**Finding a crystal with the right density among crystals of space group R3m**

The question here is which of 11 crystals of space group R3m has a density of 6.37 g/cm³, within 0.30 g/cm³. We calculate the density one candidate at a time with r2SCAN in the unnamed plane-wave code. To guide the choice we have the mean atomic mass for all candidates, as listed here.

| candidate | mean atomic mass (u) |
|---|---|
| ZnSe | 72.2 |
| Al4CoAs4Se | 54.6 |
| AlGaSbP | 62.4 |
| GaB4AsP4 | 31.2 |
| TaNbMoC2 | 78.8 |
| Zr2W2C3 | 83.7 |
| Al4CdAs4Te | 64.8 |
| AlGaIn2Sb4 | 101.7 |
| MgInAsSe | 73.3 |
| AlIn4P5 | 64.1 |
| In2SbN | 91.4 |

Earlier results give a useful rule for crystals of space group R3m: where the mean atomic mass is higher, the density is mostly higher as well. We let this guide the choice.

Starting with AlGaSbP, the density is 4.19 g/cm³.

This is below the target. The next crystal is MgInAsSe, whose mean atomic mass of 73.3 u is higher. It gives 4.40 g/cm³.

As the result falls short of the target, In2SbN, with a higher mean atomic mass of 91.4 u, is calculated next and gives 6.30 g/cm³.

We can stop here. In2SbN comes out at 6.30 g/cm³, which is on target, after three runs.